Search among crystals of space group R3m for a target elastic constant C44

The question for this part of the work was which of 16 crystals of space group R3m reaches an elastic constant C44 of 44.4 GPa, within 3.0 GPa. We answered it with PET-OMAD-S calculations in UPET, one candidate after another.

For each of the candidates, the volume per atom is available from previous calculations, as shown below.

```json
[
  {"candidate": "Ga4InAs2P3", "volume per atom (Å³)": 22.2},
  {"candidate": "In3B4Sb4As3", "volume per atom (Å³)": 21.8},
  {"candidate": "HfTiC", "volume per atom (Å³)": 14.5},
  {"candidate": "AlIn4As5", "volume per atom (Å³)": 27.1},
  {"candidate": "Mg4Te2SeS", "volume per atom (Å³)": 28.6},
  {"candidate": "Zn4CdSeS4", "volume per atom (Å³)": 20.8},
  {"candidate": "NbSnC2", "volume per atom (Å³)": 15.0},
  {"candidate": "Ti2Ta2NbSi5", "volume per atom (Å³)": 16.3},
  {"candidate": "SnTe", "volume per atom (Å³)": 31.0},
  {"candidate": "AlInP2", "volume per atom (Å³)": 22.8},
  {"candidate": "Cd7SeS6", "volume per atom (Å³)": 25.2},
  {"candidate": "ZrTi4Nb3N8", "volume per atom (Å³)": 10.1},
  {"candidate": "GeSn2C", "volume per atom (Å³)": 21.6},
  {"candidate": "Ta3C2", "volume per atom (Å³)": 12.6},
  {"candidate": "Al3InSb4", "volume per atom (Å³)": 30.4},
  {"candidate": "AlCu2Ag", "volume per atom (Å³)": 13.4}
]
```

The selection was guided by the trend seen earlier for crystals of space group R3m, in which a larger volume per atom mostly comes with a lower elastic constant C44.

1. The search opened with Al3InSb4, which gave 22.5 GPa.
2. That was lower than wanted, so the search continued with AlIn4As5, which has a smaller volume per atom at 27.1 Å³. Its result was 22.5 GPa.
3. This is too low, so we turned next to a crystal with a smaller volume per atom, namely AlInP2, whose volume per atom is 22.8 Å³. It gave 29.3 GPa.
4. Following a straight line through the previous two results, we looked for a volume per atom near 13.3 Å³. The best match left was AlCu2Ag, with 13.4 Å³, and it gave 23.3 GPa.
5. With AlCu2Ag, the result moved away from the target instead of toward it, a reminder that the volume per atom does not decide everything. The search continued. Since the value lay below the target, the next candidate was ZrTi4Nb3N8, which has a smaller volume per atom of 10.1 Å³, and its calculation returned 189.2 GPa.
6. From a linear estimate based on the last two results we expected the target near a volume per atom of 13.0 Å³, so we took Ta3C2, the closest remaining candidate at 12.6 Å³, and obtained 46.5 GPa.

This is the crystal that was sought, so the search ended here after six runs.